Target: volume per atom of MgGeN2 (P3m1) at 12.454 Å³ ± 0.020 Å³. Variable: biaxial strain in the (0001) plane. Method PBE, program Quantum ESPRESSO 7.5. Runs are available only at -1, -0.5, 0, +0.5 and +1 %.

Start at 0 %. Result: 12.323 Å³. Because stretching a crystal usually gives it more volume, a value that is too low calls for a step toward +0.5 %. Run at +0.5 %: 12.419 Å³. Continue further, to +1 %: 12.514 Å³. Neither +0.5 % nor +1 % gives a value within tolerance, although the target of 12.454 Å³ lies between the two results and no setting exists between them. +0.5 % is nearer, at 12.419 Å³. Interpolated setting for the target: about +0.68 %.